### A target density among crystals of space group C2/c that contain carbon

We search 10 crystals of space group C2/c that contain carbon for a density of 11.956 g/cm³ within 0.400 g/cm³, calculating each candidate separately with PET-OMat-S in UPET 0.3.1. We already know the mean atomic mass of every candidate, as the following table shows.

```
candidate  mean atomic mass (u)
HfNbC2                       74
CsLuC2O6                     43
NaLiC2                       13
Ag2CO3                       46
K2CO3                        23
CaC2                         21
Mn5C2                        43
Ta2VC3                       75
TiTaWC3                      75
TaNb2C3                      67
```

This trend holds for crystals of space group C2/c that contain carbon in earlier results: as the mean atomic mass gets higher, the density mostly gets higher. It guides which candidate comes next.

We start with Mn5C2, whose density comes out as 7.805 g/cm³.

Since the value is too low, we move to a higher mean atomic mass and calculate HfNbC2 (74 u), which yields 10.286 g/cm³.

To raise the value, the next candidate is Ta2VC3, with a higher mean atomic mass of 75 u. It gives 11.684 g/cm³.

This crystal reaches the target of 11.956 g/cm³ within the tolerance, and the search stops.